### Search over pressure for a chosen volume per atom in SiGe2 (C2/m)

Search over the pressure for SiGe2 (C2/m), target volume per atom 21.6 Å³, tolerance 0.1 Å³. Method PBE, program GPAW 26.7.0. Settings that can be run are limited to 0, 2, 4 and 8 GPa.

Run 1, at 8 GPa, gives 20.7 Å³. The value is too low. Pressure lowers the volume per atom, so the search moves to 4 GPa, which gives 21.6 Å³. That meets the target 21.6 Å³ within tolerance. Search stopped after two runs.